# Which of the crystals that contain potassium comes closest to the wanted formation energy

Among 11 crystals that contain potassium, one is sought whose formation energy equals -1.0246 eV/atom to within 0.1000 eV/atom. Candidates are calculated one by one with PBE in GPAW 26.7.0.

Known values of mean atomic mass for the candidates are listed below.

| candidate | mean atomic mass (u) |
|---|---|
| K5Sr2Sb3 (I4/mmm) | 73.60 |
| Rb3KSeS4 (R3m) | 55.86 |
| KSbSe2 (P2/c) | 79.70 |
| KNaPt4Se3S3 (Cm) | 97.96 |
| KLaBr3Cl (R3m) | 75.53 |
| KFe2Hg9 (P6/mmm) | 163.01 |
| K5NaSe3 (P-62m) | 50.60 |
| K2ClF (Pma2) | 33.16 |
| Cs3K9Zn2Se8 (Cm) | 68.78 |
| K2MgCrF6 (I4/mmm) | 26.85 |
| K2Sn2CS (P3m1) | 59.95 |

For crystals that contain potassium, earlier results indicate that the formation energy is mostly higher where the mean atomic mass is higher. This serves as a guide.

Starting with Rb3KSeS4, the result is -0.6863 eV/atom. This is too high, so a crystal with a lower mean atomic mass is next: K5NaSe3, with 50.60 u. It gives -0.9380 eV/atom. The search is complete. This crystal is the one that was looked for.